Search over pressure for SiPb4C3 (P3m1). Target lattice parameter a: 3.61 Å ± 0.01 Å. Method rev-vdW-DF2, program Quantum ESPRESSO. The available settings are 0, 2, 4 and 6 GPa, and no others can be run.

The first calculation, at 0 GPa, returns 3.73 Å.

Current result: too high. Because pressure usually shortens the lattice parameters, 2 GPa is the setting to try next. The run gives 3.68 Å.

The last two runs put the target at about 4.8 GPa on a straight line. The closest setting, 4 GPa, gives 3.64 Å.

Straight-line estimate: 5.5 GPa. Next run at 6 GPa, the nearest available, returns 3.61 Å.

This result is close enough to 3.61 Å, and the search ends.